The aim is to find, among 12 carbon-doped crystals that contain arsenic, one with a maximum gap near the Fermi level of 0.808 eV within 0.080 eV. Candidates are calculated one at a time with r2SCAN in VASP.

Earlier calculations give the distance to the site's neighbours of each candidate, listed below.

| candidate | crystal structure | defect | mean distance to neighbours (Å) |
|---|---|---|---|
| GaAs | wurtzite | C-doped, cell of 36 atoms | 2.0405 |
| B6As | R-3m | C-doped, cell of 28 atoms | 1.7861 |
| AlAs | zinc blende | C-doped, cell of 32 atoms | 1.9987 |
| B6AsP5 | Cm | C-doped, cell of 36 atoms | 1.7119 |
| Al2Ga2As3P | P-4m2 | C-doped, cell of 32 atoms | 2.0145 |
| Al2AsP | P3m1 | C-doped, cell of 48 atoms | 2.0336 |
| Ga2InAs3 | P3m1 | C-doped, cell of 36 atoms | 2.1405 |
| Ga3AlAs4 | P3m1 | C-doped, cell of 32 atoms | 2.0596 |
| GaAlAs2 | P3m1 | C-doped, cell of 36 atoms | 2.0069 |
| AlGaSbAs | Pmm2 | C-doped, cell of 32 atoms | 2.0337 |
| B12AsP | R3m | C-doped, cell of 56 atoms | 1.7750 |
| Al5GaAs6 | Pmm2 | C-doped, cell of 24 atoms | 2.0109 |

Among carbon-doped crystals that contain arsenic, a larger distance to the site's neighbours has in earlier results mostly gone with a smaller maximum gap near the Fermi level. The search makes use of this. First, C-doped B12AsP is calculated, giving 2.498 eV. The value lies above the target. The next candidate has a larger distance to the site's neighbours: C-doped Ga3AlAs4, at 2.0596 Å, which gives 0.822 eV. This matches the target of 0.808 eV within the tolerance, so the search is complete.